Locating a target band gap among crystals of 5 elements

Among 8 crystals of 5 elements, one with a band gap of 2.6 eV, within 0.1 eV, is sought. Candidates are calculated one at a time with PBE in CP2K 2026.2. The crystal structures had been relaxed beforehand with r2SCAN. For all candidates, the mean atomic mass is known in advance:

| candidate | structure | mean atomic mass (u) |
|---|---|---|
| KCaZrTaO6 | F-43m | 45 |
| TaNb2AlCN3 | Pmm2 | 56 |
| BaCaZrHfO6 | Pm | 54 |
| AlIn5SbAs3P2 | Cm | 84 |
| Sr3HfTaNbO9 | Amm2 | 57 |
| Al2GaIn2Sb3As2 | Pm | 87 |
| Zn2CdSn3Se3S3 | P31m | 78 |
| Zr2Hf4SiGeO16 | P-4m2 | 52 |

For crystals of 5 elements, earlier results show that a higher mean atomic mass mostly goes with a smaller band gap, and this guides the choice.

Starting with Zn2CdSn3Se3S3, the result is 0.6 eV. Since the result is too low, Sr3HfTaNbO9 is taken next, with its lower mean atomic mass of 57 u. It gives 0.0 eV. The rule of thumb fails for Sr3HfTaNbO9, whose result moved away from the target, so more than the mean atomic mass is at work. The search goes on. Since the result is too low, KCaZrTaO6 is taken next, with its lower mean atomic mass of 45 u. It gives 2.7 eV. This is the crystal in question, and no further candidates need be examined.